## Picking one of the crystals that contain silicon by its minimum direct gap

Which of 12 crystals that contain silicon has a minimum direct gap of 1.0 eV, within 0.2 eV? We calculate the minimum direct gap with r2SCAN+D3(BJ) in VASP, one candidate at a time. The crystal structures were relaxed beforehand with a different method, PBE.

For each candidate we already know the mean atomic mass. The table lists it.

| candidate | mean atomic mass (u) |
|---|---|
| ZnSiN2 (R3m) | 30.4 |
| SiO2 (rutile) | 20.0 |
| Si2GeO6 (C2) | 25.0 |
| SiGe2SnO8 (P2/m) | 35.0 |
| MgSiO3 (C2/m) | 20.1 |
| Si2C3 (I-4m2) | 18.4 |
| SiO2 (I-4) | 20.0 |
| Si3GeO8 (C2/m) | 23.7 |
| SiO2 (P3_221) | 20.0 |
| MgSiO3 (P2_1/c) | 20.1 |
| SiC (P6_3mc) | 20.0 |
| SiPbC2 (R3m) | 64.8 |

Earlier results for crystals that contain silicon link the two properties the opposite way: a higher mean atomic mass mostly comes with a smaller minimum direct gap. This holds for crystals that contain silicon, and we use it to guide the choice.

First candidate: SiC. Its minimum direct gap is 3.6 eV. Too high. The next candidate should have a higher mean atomic mass. We choose SiGe2SnO8, whose mean atomic mass is 35.0 u, and get 2.1 eV. That is too high. So next we pick a crystal with a higher mean atomic mass: SiPbC2, at 64.8 u. It gives 0.9 eV. The search is over after three runs: this crystal is the one we were looking for.